# A target density among crystals of space group Pmc2_1 that contain germanium

r2SCAN calculations in VASP are run on 12 crystals of space group Pmc2_1 that contain germanium, one at a time, until one shows a density of 8.23 g/cm³ within 0.30 g/cm³.

The mean atomic mass of each candidate is known in advance and given below.

```
candidate  mean atomic mass (u)
NiIrSiGe                   87.9
Ti2SiGe                    49.1
Pt2SiGe                   122.7
NiIrGe2                    99.0
Si3Ge                      39.2
Pt4Si3Ge                  117.2
GaIr2Ge                   131.7
Ta2SiGe                   115.7
YTaSiGe                    92.6
PdPtGe2                   111.7
Hf2SiGe                   114.4
CoNiGe2                    65.7
```

Earlier calculations on crystals of space group Pmc2_1 that contain germanium show mean atomic masses and densities rising mostly together: a higher mean atomic mass tends to come with a higher density. The search relies on this. For Si3Ge, the first candidate, the calculated density is 3.15 g/cm³. Since the value falls short of the target, we pick YTaSiGe, with a higher mean atomic mass of 92.6 u. Its result is 8.39 g/cm³. This crystal is the match, and the search concludes.